The aim is to find, among 13 crystals of space group P-3m1 that contain nitrogen, a crystal with a density of 12.61 g/cm³ within 0.30 g/cm³. Candidates are calculated one after another with MACE-MPA-0 in MACE. The table below lists the mean atomic mass of each candidate, which is already known.

```
candidate,mean atomic mass (u)
Cr2CN,32.5
Nb3CN2,53.1
Al7InN8,26.0
Hf5NbC2N4,88.8
Sc2VN3,30.5
ZrNb2N3,53.2
Cr2Mo2CN3,43.7
Ti2NbN3,38.4
Hf2CN4,60.7
Ti5NbN6,34.7
Hf5NbN6,89.1
Hf3TiNb2N6,71.1
LuY2N3,65.8
```

The choice here is guided by earlier results for crystals of space group P-3m1 that contain nitrogen: a higher mean atomic mass mostly comes with a higher density.

We start with Nb3CN2, which gives 7.92 g/cm³. The result lies below the target. The next candidate therefore has a higher mean atomic mass: Hf5NbN6, at 89.1 u, which gives 12.81 g/cm³. This is the crystal that was sought, and no further candidates need to be checked.